Which pressure gives In2Au (antifluorite) the wanted mean nearest-neighbour distance

Which pressure puts the mean nearest-neighbour distance of In2Au (antifluorite) at 2.7517 Å, allowing 0.0040 Å either way? Runs with PBEsol in ABINIT provide the answer. Runs were possible at a fixed set of values, namely 0, 2, 4 and 8 GPa.

A first run at 0 GPa returns 2.8313 Å. The value stands too high at this point. Because pressure usually brings the atoms closer together, the right move is clear. The search goes to 2 GPa. There it finds 2.8062 Å. A straight line through the last two runs reaches the target at about 6.3 GPa. The nearest available setting is 8 GPa, which gives 2.7494 Å. This meets the target closely enough, and the search ends.